The aim here is to find the share of Ag replaced by Cu at which the longitudinal speed of sound of AgBr (zinc blende) comes to 3.230 km/s, within 0.040 km/s. Each step is a PET-MAD-S 1.6 calculation run in UPET 0.3.1. Since calculations could be done at 25, 50, 75 and 100 % only, the question must be answered among these values.

A first calculation at 50 % yields 2.903 km/s. The result lies below the target, and the direction is not yet known, so we add a run at 100 %. It gives 3.571 km/s. A linear estimate based on the last two results gives about 74 %. The closest setting available is 75 %, and there the result is 3.212 km/s. That is close enough to 3.230 km/s, and the search stops after three runs.

The runs described above are listed below in the order in which they were carried out.

\begin{tabular}{lr}
\hline
share replaced (\%) & longitudinal speed of sound (km/s) \\
\hline
50 & 2.903 \\
100 & 3.571 \\
75 & 3.212 \\
\hline
\end{tabular}